We look for the biaxial strain in the (001) plane that brings the density of ZnTe (zinc blende) to 5.667 g/cm³, with a tolerance of 0.008 g/cm³, using PET-OMAD-S calculations in UPET 0.3.1. Calculations are possible at 0, +1.2, +2.4 and +3.6 %, but not at any setting in between.

Starting at +3.6 %, we obtain 5.568 g/cm³. Our value is too low. It is known that stretching a crystal usually lowers its density, so the search continues with +2.4 %. This gives 5.610 g/cm³. A straight line through the last two runs reaches the target at about +0.8 %. The nearest available setting is +1.2 %, which gives 5.665 g/cm³. That is within the tolerance, so the search finishes after three runs.